Biaxial strain in the (0001) plane required for a target band gap in SnSeS (P3m1)

For SnSeS (P3m1), the biaxial strain in the (0001) plane giving a band gap of 0.769 eV, within 0.007 eV, was sought. The runs used PBE+D3(BJ) in VASP. Runs were available for -0.5, 0, +0.5 and +1 %, and only for these.

Starting at 0 %, the calculation returned 0.746 eV. Too low so far. The direction could not be told from one run, so a run at -0.5 % was added, which gave 0.783 eV. No setting met the tolerance. The target of 0.769 eV lay between the results for the neighbouring settings -0.5 % and 0 %, but neither was close enough. The closest was -0.5 %, with 0.783 eV, and a straight line between the two results reached the target at about -0.31 %.